### Identification of a crystal with a prescribed longitudinal speed of sound among crystals that contain tin

Calculations with SevenNet-l3i5 in SevenNet are used to find, among 8 crystals that contain tin, a crystal whose longitudinal speed of sound equals 4.914 km/s to within 0.100 km/s. Only one candidate is calculated at a time.

The candidates are listed below together with their mean nearest-neighbour distance, taken from earlier calculations.

| candidate | mean nearest-neighbour distance (Å) |
|---|---|
| HfGeSn2O8 (P2/m) | 2.016 |
| HfTiSn2O8 (C2/m) | 2.025 |
| FeRu5Sn6 (C2/m) | 2.654 |
| Sr4Li4Al3Sn (P3m1) | 3.114 |
| Cu9Ag3Sn4 (Pm) | 2.668 |
| Zr10AlSi6Sn (P-31m) | 2.782 |
| SnPb3Te3S (P4/mmm) | 3.106 |
| BaHf2SnO6 (Pmm2) | 2.172 |

In earlier results for crystals that contain tin, the mean nearest-neighbour distance and the longitudinal speed of sound mostly change in opposite directions. This relation, limited to crystals that contain tin, served as a guide in the search.

For Cu9Ag3Sn4, the first candidate, the longitudinal speed of sound is calculated to be 3.661 km/s. A crystal with a smaller mean nearest-neighbour distance is required because the result lies below the target. BaHf2SnO6, with a mean nearest-neighbour distance of 2.172 Å, is calculated next and gives 4.937 km/s. This is within the tolerance of the target, 4.914 km/s, and this crystal is therefore identified as the one sought. The search ended after two runs.